Calculations with SevenNet-l3i5 in SevenNet 0.13.0 tell us at which pressure the lattice parameter a of ZnGa4CdO8 (F-43m) equals 8.6177 Å within 0.0100 Å. Only the settings 0, 5, 10 and 20 GPa are available for a run, and the search stays within them.

At 10 GPa, the first calculation yields 8.4598 Å. So far the value is too low. We know that pressure usually shortens the lattice parameters. This points to 5 GPa as the next setting, and it yields 8.5314 Å. A linear estimate gives about -1.0 GPa. Since 0 GPa is the nearest available setting, we run it and get 8.6133 Å. This meets the target of 8.6177 Å within the tolerance, after three runs in total.

The table below lists every run described above, in the order in which we make them.

| pressure (GPa) | a (Å) |
|---|---|
| 10 | 8.4598 |
| 5 | 8.5314 |
| 0 | 8.6133 |